This section finds the pressure at which AlN (wurtzite) has a volume per atom of 9.75 Å³, within 0.06 Å³. The runs use r2SCAN in the unnamed plane-wave code. The available runs are limited to -2, -1, 0, 2.1, 4.5, 9, 15, 22.5 and 30 GPa.

The first run, at 0 GPa, gives 10.40 Å³.

So far the value is too high. It is known that pressure lowers the volume per atom. The search therefore moves to 15 GPa, which gives 9.76 Å³. This meets the target of 9.75 Å³ within the tolerance. The search is complete.